This entry documents a search for the biaxial strain in the (001) plane at which ZnAl (Cm) attains a volume per atom of 16.005 Å³ (tolerance 0.005 Å³), using MACE-MPA-0 in MACE 0.3.16. The search is restricted to the computed settings, namely -1, -0.5, 0, +0.5 and +1 %.

The run at 0 %, the first of the series, gives 15.986 Å³.

As stretching a crystal usually gives it more volume, and the value obtained so far was too low, the search continued with +0.5 %. The result was 16.002 Å³.

This value lies within the tolerance of the target, and the search stops after two runs.